## Which pressure gives TiAl (P4/mmm) the right c-axis Drude plasma energy

At which pressure does TiAl (P4/mmm) reach a c-axis Drude plasma energy of 4.75 eV, within 0.01 eV? We answer that by running r2SCAN calculations in the unnamed plane-wave code. Keep in mind that the choices are 0, 2, 4, 6 and 8 GPa. We can't do a run at any other setting.

First try: 0 GPa, which gives 4.58 eV. Here the first run already used the outermost setting and landed too low. With only one side left to try, we take 4 GPa, and the result is 4.71 eV.

A linear estimate based on the last two runs says about 5.2 GPa. The nearest setting we have is 6 GPa, giving 4.75 eV. That's within the tolerance of the target, so we can stop here.